For NbWMo5 (Fmm2), the strain along [001] under uniaxial stress is varied until the density comes within 0.01 g/cm³ of 11.51 g/cm³, with each setting calculated in VASP at the PBEsol level. No setting other than -1.6, -0.8, 0 and +1.6 % can be used in a run.

The initial setting is 0 %, for which the calculation gives 11.45 g/cm³.

So far the result is too low. It is known that stretching a crystal usually lowers its density. The search is therefore moved to −0.8 %, and 11.48 g/cm³ is obtained.

From a linear estimate based on the last two results, the target is expected near −1.60 %. The closest setting that can be used is −1.6 %, where 11.51 g/cm³ is obtained.

This is within the tolerance around the target of 11.51 g/cm³, and the search is ended after three runs.

For reference, all runs are tabulated below in order of execution.

| strain (%) | density (g/cm³) |
|---|---|
| 0 | 11.45 |
| −0.8 | 11.48 |
| −1.6 | 11.51 |